Pressure as a control on the Poisson's ratio of VB2 (P6/mmm)

At which pressure does the Poisson's ratio of VB2 (P6/mmm) come to 0.180, within 0.001? We answer this with PBEsol calculations in Quantum ESPRESSO 7.5. Runs are available at 0, 5, 10 and 15 GPa and at no other setting.

We start at 0 GPa and obtain 0.167. Because the first run sits at an extreme setting and falls short of the target, every remaining candidate lies on one side of it. The next run uses 5 GPa and yields 0.172.

The linear estimate from the last two runs points to about 13.0 GPa, so we run at 15 GPa, the closest available setting. It yields 0.180. That meets the target of 0.180 within the tolerance, and the search stops after three runs.

The table that follows summarizes the runs above, ordered as we make them.

```
pressure (GPa)  Poisson's ratio
0                         0.167
5                         0.172
15                        0.180
```